Target: a longitudinal speed of sound of 3.9 km/s ± 0.1 km/s, among 9 crystals of space group Pmm2 that contain oxygen. Each longitudinal speed of sound is calculated individually with PET-OMat-S in UPET.

For each candidate, the volume per atom is already known from previous calculations:

```json
[
  {"candidate": "TiWO5", "volume per atom (Å³)": 13.593},
  {"candidate": "KLaHf2O6", "volume per atom (Å³)": 14.086},
  {"candidate": "ZrNb2MoO8", "volume per atom (Å³)": 10.840},
  {"candidate": "ZrHf2MoO8", "volume per atom (Å³)": 11.044},
  {"candidate": "TiTaPb2O6", "volume per atom (Å³)": 13.213},
  {"candidate": "CaTi2PbO6", "volume per atom (Å³)": 13.604},
  {"candidate": "Ca2NbFeO6", "volume per atom (Å³)": 12.960},
  {"candidate": "VWO5", "volume per atom (Å³)": 13.345},
  {"candidate": "NbFePb2O6", "volume per atom (Å³)": 14.534}
]
```

Earlier results for crystals of space group Pmm2 that contain oxygen show that those with a larger volume per atom mostly have a lower longitudinal speed of sound. This guides the choice of the next candidate. We start with TiWO5. Its longitudinal speed of sound comes out as 6.8 km/s. Above the target, so the search turns to a larger volume per atom. NbFePb2O6, at 14.534 Å³, yields 3.4 km/s. A linear estimate from the last two results points to a volume per atom near 14.396 Å³. The closest remaining candidate is KLaHf2O6, at 14.086 Å³, with a result of 5.8 km/s. The search ends here without a match. The results so far and the search rule put the wanted crystal at a volume per atom between 14.086 Å³ and 14.534 Å³, but none of the untried candidates falls in that range. The closest result was that of NbFePb2O6, at 3.4 km/s.